# A wanted electronic permittivity and where to find it among crystals of two elements

In this example we search 13 crystals of two elements for an electronic permittivity of 7.948, allowing 0.200, and we calculate the electronic permittivity of one candidate at a time with PBE in VASP. Earlier calculations provide the minimum direct gap for each of the candidates, and we collect these values in the table that follows.

```
candidate	structure	minimum direct gap (eV)
GeO2	P6_322	3.195
TiO2	Fd-3m	3.233
GeC	wurtzite	2.765
Al2O3	R-3	5.676
BeO	wurtzite	7.428
SiO2	P2_13	5.596
BaSe	rock salt	2.196
B6Sb	R-3m	2.306
Y2O3	P-3m1	4.406
SrF2	fluorite	6.853
AlF3	ReO3 type	8.236
BaI2	fluorite	3.597
Na2O	antifluorite	1.883
```

Our choice is guided by earlier results for crystals of two elements, in which a larger minimum direct gap mostly went along with a lower electronic permittivity.

1. We start with BeO, whose electronic permittivity comes out as 3.095.
2. To raise the result, a candidate with a smaller minimum direct gap is selected: GeC (2.765 eV), giving 8.037.

The result lies close enough to the target of 7.948, and this crystal is therefore the one sought.